TiSi (Cmmm): adjusting biaxial strain in the (001) plane to reach a set density

At what biaxial strain in the (001) plane does TiSi (Cmmm) have a density of 4.35 g/cm³, within 0.01 g/cm³? PBE runs in CP2K 2026.2 are used to find out. Runs are possible only at -1, 0, +1 and +2 %.

Run one: +1 %, giving 4.28 g/cm³. The value so far is too low. Since stretching a crystal usually lowers its density, the next setting is -1 %. It gives 4.38 g/cm³.

Drawing a straight line through the last two results puts the target at about -0.4 %. The run at 0 %, the nearest setting, gives 4.33 g/cm³. With -1 % and 0 % adjacent and the target of 4.35 g/cm³ between their results, the search can go no further. Each misses the tolerance. The closer one is 0 %, giving 4.33 g/cm³. A line through both results meets the target at about -0.4 %.